The goal is a crystal with an elastic constant C33 of 27 GPa, within 5 GPa, from among 11 crystals of space group P3m1. Each candidate is computed separately using PET-MAD-S 1.6+D3(BJ) in UPET.

Values of the mean nearest-neighbour distance from earlier calculations are given below for all candidates.

| candidate | mean nearest-neighbour distance (Å) |
|---|---|
| Sn4Te3SeS4 | 2.701 |
| In6As5P | 2.607 |
| Zn3HgS4 | 2.346 |
| Ga6As5P | 2.417 |
| Al6As5P | 2.425 |
| TiSn3Se4S4 | 2.586 |
| GaIn3Se3S | 2.571 |
| Ga7InTe3Se5 | 2.513 |
| SiSnC2 | 1.975 |
| AlGaTe2 | 2.568 |
| Ge4SeS7 | 2.419 |

In earlier results for crystals of space group P3m1, the mean nearest-neighbour distance and the elastic constant C33 mostly move in opposite directions: a larger mean nearest-neighbour distance comes with a lower elastic constant C33. The search uses this.

The first candidate is TiSn3Se4S4. Its elastic constant C33 comes out as 37 GPa. To bring the value down, a candidate with a larger mean nearest-neighbour distance is taken: In6As5P, at 2.607 Å. The result is 118 GPa. The value for In6As5P went against the rule of thumb, away from the target. This shows that the mean nearest-neighbour distance does not account for everything. The search carries on. Since the value is too high, the search moves to a larger mean nearest-neighbour distance. Sn4Te3SeS4, with 2.701 Å, gives 29 GPa. The calculation for Sn4Te3SeS4 gives 29 GPa, which meets the target.